Which of 16 crystals that contain tellurium comes to a minimum direct gap of 4.14 eV, within 0.06 eV? Calculations with r2SCAN+SOC in the unnamed code, made one candidate at a time, answer this. Below, each candidate is listed with its mean atomic mass, which is already known.

\begin{tabular}{lr}
\hline
candidate & mean atomic mass (u) \\
\hline
FeTe2 (Pnnm) & 103.7 \\
MgCd5Te3Se3 (P3m1) & 100.5 \\
ScCuTe2 (I-42d) & 90.9 \\
Ba2CaTeO6 (Fm-3m) & 53.8 \\
Na3VTe4 (P-43m) & 78.8 \\
MgPb5Te3Se3 (P3m1) & 140.0 \\
Li3VTe4 (P-43m) & 72.8 \\
SrCuTeF (P4/nmm) & 74.4 \\
Mg6Te5Se (C2/m) & 71.9 \\
CdAg2SiTe4 (I-42m) & 108.3 \\
CdTe (wurtzite) & 120.0 \\
La2BeSb2Te (P-6m2) & 109.7 \\
Zn2TeSe (R3m) & 84.3 \\
Mg2TeSe (R3m) & 63.8 \\
RbBiTe2 (P6\_3/mmc) & 137.4 \\
VAg3Te4 (P-43m) & 110.6 \\
\hline
\end{tabular}

Among crystals that contain tellurium, a higher mean atomic mass has mostly gone with a smaller minimum direct gap in earlier results. This guided the choice of candidates.

A first calculation for FeTe2 gave 0.93 eV.

This is too low, so I turned to a crystal with a lower mean atomic mass: Ba2CaTeO6, whose mean atomic mass is 53.8 u. It gave 4.17 eV.

This crystal is the one that was sought, and the search ended after two runs.